# Finding the biaxial strain in the (11-20) plane that gives MnTe (NiAs type) its target volume per atom

The question for MnTe (NiAs type) is at which biaxial strain in the (11-20) plane its volume per atom reaches 21.7 Å³, within 0.1 Å³. We answer it with PBEsol calculations in GPAW 26.7.0. We can run the calculations at 0, +1, +2 and +3 % and at no other settings.

Starting point: 0 %, which gives 21.1 Å³. So far the result is too low. We know that stretching a crystal usually gives it more volume, so that points to +1 % as the next setting. It gives 21.4 Å³. A straight line through the last two runs reaches the target at about +2.0 %. The nearest available setting is +2 %, which gives 21.7 Å³. That result is within the tolerance, which wraps up the search after three runs.